The question is this. Which of 10 crystals that contain strontium has a formation energy of −0.776 eV/atom, within 0.080 eV/atom? The formation energy is calculated for one candidate at a time, with PBE in VASP 6.6.1.

Each candidate's mean nearest-neighbour distance is available from earlier calculations. These values appear in the table that follows.

| candidate | mean nearest-neighbour distance (Å) |
|---|---|
| Sr2NbSbO6 (P4/mmm) | 2.22 |
| SrTiNi2Sb2 (R3m) | 2.56 |
| Sr2LuIn (Heusler) | 3.60 |
| Sr2RhO4 (I4/mmm) | 2.13 |
| BaSrTi2O6 (P4/mmm) | 2.15 |
| Sr2Al3InS8 (Pm) | 2.40 |
| SrCuO2 (Cmcm) | 2.06 |
| SrZnPdPb2 (I-4m2) | 2.96 |
| Sr2LaRuO6 (R-3) | 2.13 |
| Sr2LaTaAs4 (C2/m) | 2.84 |

Earlier results suggest a rule that holds for crystals that contain strontium. Where the mean nearest-neighbour distance is larger, the formation energy is mostly higher as well. We follow this rule in choosing candidates. A first calculation, for Sr2RhO4, gives a formation energy of −1.984 eV/atom. This is too low. The next candidate should have a larger mean nearest-neighbour distance. We take Sr2LaTaAs4, with a mean nearest-neighbour distance of 2.84 Å. It gives −0.971 eV/atom. The last two results define a straight line. It reaches the target at a mean nearest-neighbour distance of about 2.98 Å. Among those left, SrZnPdPb2 is closest, at 2.96 Å, and gives −0.309 eV/atom. The search ends here without a match. The results so far, together with the rule that guided the search, place the wanted crystal at a mean nearest-neighbour distance between 2.84 Å and 2.96 Å. None of the untried candidates lies in that range. The closest result was that of Sr2LaTaAs4, at −0.971 eV/atom.